Among 9 crystals that contain boron, a crystal with a minimum direct gap of 8.622 eV, within 0.200 eV, is sought. Candidates are calculated one after another with PBEsol, using VASP.

The table below lists the mean nearest-neighbour distance of each candidate, as obtained in earlier calculations.

| candidate | mean nearest-neighbour distance (Å) |
|---|---|
| AlInB2P4 (Amm2) | 2.132 |
| LiBO2 (P2_1/c) | 1.499 |
| Sc3BN4 (P2_1/m) | 1.874 |
| B2O3 (Cmc2_1) | 1.429 |
| Al2PbB2O7 (R32) | 1.553 |
| Al2BAsP2 (I-4m2) | 2.230 |
| Al4GaB3P8 (Cm) | 2.116 |
| FeBO3 (R-3c) | 1.512 |
| Al3B4N7 (R3m) | 1.618 |

In earlier results for crystals that contain boron, the mean nearest-neighbour distances and minimum direct gaps mostly move in opposite directions: a larger mean nearest-neighbour distance goes with a smaller minimum direct gap. The search draws on this. Beginning with Al3B4N7, the calculation yields a minimum direct gap of 3.816 eV. To bring the result up, a candidate with a smaller mean nearest-neighbour distance is needed. The next calculation is for LiBO2, with a mean nearest-neighbour distance of 1.499 Å, and gives 5.519 eV. Since the value falls short of the target, the next candidate should have a smaller mean nearest-neighbour distance. The calculation for B2O3, whose mean nearest-neighbour distance is 1.429 Å, gives 8.677 eV. The result matches the target of 8.622 eV within the tolerance, so this crystal is the one sought, found after three runs.